The task is to identify which of 14 crystals of space group R3m that contain phosphorus reaches a maximum zone-centre phonon frequency without LO shift of 426.79 cm⁻¹ within 5.00 cm⁻¹. Calculations with SevenNet-l3i5 in SevenNet treat one candidate at a time. The bulk modulus of the candidates, as obtained in earlier calculations, is summarised in the following table.

\begin{tabular}{lr}
\hline
candidate & bulk modulus (GPa) \\
\hline
In5As2P3 & 53 \\
Al2GaIn2P5 & 64 \\
Al5AsP4 & 83 \\
In5SbAs3P & 45 \\
Ga2In3AsP4 & 60 \\
Al2Ga3As4P & 63 \\
Al3In2As3P2 & 62 \\
Al5SbAs3P & 62 \\
B5As4P & 130 \\
Al4GaSb3P2 & 55 \\
AlGa4AsP4 & 71 \\
In4BiAsP2 & 43 \\
Ga5As2P3 & 66 \\
In4AsP2N & 61 \\
\hline
\end{tabular}

Earlier results for crystals of space group R3m that contain phosphorus show that those with a higher bulk modulus mostly have a higher maximum zone-centre phonon frequency without LO shift. This guides the choice of candidates. The first candidate is Al3In2As3P2, with a maximum zone-centre phonon frequency without LO shift of 419.50 cm⁻¹. This result is too low, so the next candidate has a higher bulk modulus: Al2GaIn2P5, with 64 GPa. It gives 417.01 cm⁻¹. With Al2GaIn2P5, the result moved away from the target. The bulk modulus is therefore not all that counts, and further candidates are needed. Because the result is too low, Ga5As2P3 is calculated next. Its bulk modulus of 66 GPa is higher, and it yields 341.00 cm⁻¹. The calculation for Ga5As2P3 did not bring the result closer to the target, which shows that factors other than the bulk modulus play a part. The search goes on. Because the result is too low, Al5AsP4 is calculated next. Its bulk modulus of 83 GPa is higher, and it yields 426.53 cm⁻¹. This is the crystal that was looked for, and the search ends.